Screening crystals of three elements by longitudinal speed of sound

The search asks which of 12 crystals of three elements has a longitudinal speed of sound of 3.701 km/s, within 0.100 km/s. The longitudinal speed of sound is calculated with PET-OMat-S in UPET 0.3.1, one candidate at a time.

Earlier calculations give the mean nearest-neighbour distance of each candidate, and these values are listed in the following table.

```
candidate         mean nearest-neighbour distance (Å)
Al5NiCu (R3m)                                  2.6087
AuPd2Sn (P4/mmm)                               2.8778
LiCrS2 (C2/m)                                  2.4671
Ta3Nb2Ru5 (P2/m)                               2.6686
AlNi2Cu (Pmm2)                                 2.4937
In7AsP6 (R3m)                                  2.5854
TiGa2Ag (P4/mmm)                               2.8216
Ta8Si7C (Fm-3m)                                2.4289
VMoN2 (Pmm2)                                   2.1139
HfV3O8 (C2/m)                                  1.9401
Be6TeSe5 (Cm)                                  2.2539
Ca3SeC (Pm-3m)                                 2.6799
```

Since earlier results for crystals of three elements show that those with a larger mean nearest-neighbour distance mostly have a lower longitudinal speed of sound, the mean nearest-neighbour distance served as a guide in choosing the next candidate.

1. Calculating Be6TeSe5 first yields a longitudinal speed of sound of 5.586 km/s.
2. That result is too high, so the next candidate is a crystal with a larger mean nearest-neighbour distance: In7AsP6, whose mean nearest-neighbour distance is 2.5854 Å. It gives 4.537 km/s.
3. From a straight line through the previous two points, the target should correspond to a mean nearest-neighbour distance of about 2.8496 Å. The candidate nearest to this is TiGa2Ag, with 2.8216 Å, which gives 4.739 km/s.
4. The result for TiGa2Ag moved away from the target, against the rule of thumb, which shows that the mean nearest-neighbour distance is not all that matters. The search continues from here. Being above the target, this calls for a larger mean nearest-neighbour distance. The next candidate is therefore AuPd2Sn, whose mean nearest-neighbour distance of 2.8778 Å leads to 3.698 km/s.

That result matches the target of 3.701 km/s, so this crystal is the one that was sought.